Task for TiSiO4 (C2): tune the biaxial strain in the (001) plane until the volume per atom hits 21.124 Å³, within 0.010 Å³. All runs use PET-OMat-S in UPET. The setup allows runs at 0, +0.5, +1 and +1.5 % and at no other settings.

The run at 0 % gives 20.927 Å³.

The value so far is too low. Since stretching a crystal usually gives it more volume, the next run moves to +1 %, which gives 21.121 Å³. This is within the tolerance, so the search stops here.